# Searching films with (010) faces for a chosen ionisation energy

Here are 11 films with (010) faces. We want one whose ionisation energy comes to 6.398 eV, within 0.100 eV. Candidates are calculated one after another with LAK in VASP. These calculations start from structures relaxed with r2SCAN.

For each candidate, the band gap comes from earlier calculations. They are listed below.

```
candidate       crystal structure    film  band gap (eV)
Cd3Te2Se(010)                Imm2  13.5 Å            1.6
Ge6TeSe5(010)                  Cm   5.9 Å            1.1
ZrHfO4(010)                  Pmmn   7.1 Å            4.1
Mg5ZnO6(010)                 Cmmm  12.7 Å            3.0
CdSb(010)                    Pbca  12.4 Å            0.8
NbVO5(010)                     Cm   9.3 Å            2.1
Zn2BeTeS2(010)               Imm2   7.8 Å            2.1
PbF2(010)                    Pnma   7.7 Å            4.9
Ta2O5(010)                   Cmmm  19.7 Å            1.6
ZnBeHgTe3(010)                 Cm   8.5 Å            2.0
CaCl2(010)                   Pnnm  19.2 Å            5.9
```

Past calculations on films with (010) faces point to a trend. A larger band gap mostly comes with a higher ionisation energy. This guides the choice of candidates.

1. The first candidate is Zn2BeTeS2(010). Its ionisation energy comes out at 4.977 eV.
2. That is too low, so the next candidate should have a larger band gap. The choice is ZrHfO4(010), whose band gap is 4.1 eV. It gives 6.214 eV.
3. Drawing a straight line through the last two results suggests a band gap of about 4.4 eV. Next is PbF2(010), which comes nearest with 4.9 eV. It returns 6.859 eV.

The search ends here without a match. Judging by the results so far and the rule that guided the search, the wanted crystal should have a band gap between 4.1 eV and 4.9 eV. None of the untried candidates falls in that range. The closest result came from ZrHfO4(010), with 6.214 eV.